The goal is the share of P replaced by N at which TaNbP2 (C2) has a mean nearest-neighbour distance of 2.3635 Å, to within 0.0200 Å. Each run uses LDA in SIESTA 5.4.2. Calculations can be done for 0, 33.3, 66.7, 83.3 and 100 % and for no other setting.

A first calculation at 100 % gives 2.1860 Å. The value from the first run is too low. That run used an extreme setting, so every remaining setting lies on one side. We try 83.3 % next and get 2.1900 Å. The value is still short of the target, though moving the right way. The next run, at 33.3 %, gives 2.3690 Å. This meets the target, 2.3635 Å, within the tolerance. The search took three runs. An interpolation between runs puts exactly 2.3635 Å at about 34.8 %.

All runs described above appear below, in order.

```
share replaced (%)  mean nearest-neighbour distance (Å)
100                                              2.1860
83.3                                             2.1900
33.3                                             2.3690
```